Search among crystals of three elements for a specified density

Calculations with PET-OMat-S in UPET 0.3.1 were performed for one candidate at a time, in order to identify among 9 crystals of three elements one whose density is 5.500 g/cm³, within 0.200 g/cm³.

Each candidate's mean atomic mass, known beforehand, is shown below.

| candidate | mean atomic mass (u) |
|---|---|
| TiAgRu2 (I-4m2) | 89 |
| Li2WO4 (spinel) | 37 |
| TlBiTe2 (R-3m) | 167 |
| MnZnO3 (R-3) | 34 |
| Hf2GeSn (P3m1) | 137 |
| AlBP2 (R3m) | 25 |
| Mn2SiGe (P2_1) | 53 |
| Ga5AsP4 (R3m) | 55 |
| MgZnO2 (P-6m2) | 30 |

Earlier results for crystals of three elements show that those with a higher mean atomic mass mostly have a higher density. This relation was used to guide the choice of candidates.

A value of 6.967 g/cm³ was obtained for the first candidate, Mn2SiGe. The target having been exceeded, MgZnO2 was chosen for its lower mean atomic mass of 30 u. Its calculation gave 4.351 g/cm³. The two most recent results, joined by a straight line, point to a mean atomic mass of roughly 40 u. Li2WO4, with 37 u, is the nearest remaining candidate, and its calculation gave 5.505 g/cm³. This crystal was therefore identified as the one sought, after three runs.